Using MACE-MPA-0 in MACE, the biaxial strain in the (001) plane was adjusted from run to run to bring the mean nearest-neighbour distance of SiC (Cm) to 1.7737 Å, within 0.0006 Å. The available settings are limited to 0, +1, +2 and +3 %.

The first run, at 0 %, gives 1.7657 Å.

The value so far is too low. Since stretching a crystal usually moves its atoms apart, the next run used +1 %, which gave 1.7698 Å.

From a linear estimate the target should lie at roughly +2.0 %. The run is made at +2 %, the closest available setting, and returns 1.7740 Å.

That lies close enough to 1.7737 Å, and the search stops after three runs.